How I found the biaxial strain in the (010) plane for a chosen volume per atom in VW2MoSi8 (P2/m)

Here the goal is a volume per atom of 13.286 Å³ for VW2MoSi8 (P2/m), to within 0.040 Å³, by adjusting the biaxial strain in the (010) plane. I did the calculations with PET-MAD-S 1.6 in UPET 0.3.1. The only settings I can do runs at are -2, -1, 0, +1 and +2 %.

At 0 % the first calculation gives 13.092 Å³. The result so far is too low, and stretching a crystal usually gives it more volume. That points to +2 %, and the run there gave 13.532 Å³. The straight line through the last two results hits the target around +0.9 %. The closest setting is +1 %, and that gives 13.311 Å³. That falls inside the tolerance, and the search took three runs in total.